Among 12 crystals of space group Pm-3m, one with an elastic constant C12 of 42.45 GPa, within 5.00 GPa, is sought. The elastic constant C12 is calculated for one candidate at a time at the r2SCAN level with GPAW 26.7.0. Below, the candidates are given with the mean nearest-neighbour distance known from earlier calculations.

```
candidate	mean nearest-neighbour distance (Å)
As	2.7060
CdNi3C	2.0725
Ca3AsBr3	2.9639
Sn4Se3S	2.9792
Sn	3.0524
ZnNi3C	2.0240
Ca3AsCl3	2.8751
Hf3TaC4	2.2971
BaB6	1.9540
Sr3AsBr3	3.1286
Ca3AsI3	3.1173
Lu3TlC	2.5709
```

Among crystals of space group Pm-3m, a lower elastic constant C12 has mostly been found together with a larger mean nearest-neighbour distance in earlier work. The selection is guided accordingly.

Calculation of the first candidate, Ca3AsBr3, gives 12.51 GPa. As the result is too low, As is calculated next, its mean nearest-neighbour distance of 2.7060 Å being smaller. It yields 39.04 GPa. With this value, the target of 42.45 GPa is reached, and this crystal was taken as the answer after two runs.